**Target lattice parameter c of Si3GeO8 (Pmmm) and the pressure that yields it**

The aim is to find the pressure that brings the lattice parameter c of Si3GeO8 (Pmmm) to 5.9877 Å, within 0.0060 Å. We answer this with PET-OMAD-S in UPET 0.3.1. The available settings are limited to 0, 5, 10 and 15 GPa.

The search begins at 15 GPa, which gives 5.9131 Å. So far the result is too low. From physics, pressure usually shortens the lattice parameters. This points to 5 GPa, and the run gives 5.9901 Å. This value is within the tolerance, which ends the search.